### A screen of crystals of space group R-3m for a desired elastic constant C12

Among 10 crystals of space group R-3m, the search is for a crystal with an elastic constant C12 of 91.4 GPa, within 5.0 GPa, and the candidates are taken one by one and calculated with MACE-MPA-0 using MACE.

As a starting point, the table below collects the volume per atom of each candidate, as obtained in earlier calculations.

| candidate | volume per atom (Å³) |
|---|---|
| HgPbSe2 | 26.88 |
| MoSiN2 | 9.30 |
| AlNiCu2 | 12.47 |
| Y2In3N5 | 13.77 |
| Al4NiRu | 16.20 |
| Zn2Al3GaO8 | 10.03 |
| Zr2Ta3C5 | 11.88 |
| Si5CN8 | 8.26 |
| Cd2AsCl | 25.04 |
| Al6P2C3 | 14.40 |

Previous results for crystals of space group R-3m suggest an opposing trend: where the volume per atom is larger, the elastic constant C12 is mostly lower, and the search draws on this.

The search begins with Y2In3N5, whose elastic constant C12 comes out as 98.2 GPa. The result lies above the target, so the next candidate should have a larger volume per atom. This is Al6P2C3, whose volume per atom is 14.40 Å³, and it yields 92.0 GPa. With this result, the crystal in question is identified as the one that was sought, after two runs in total.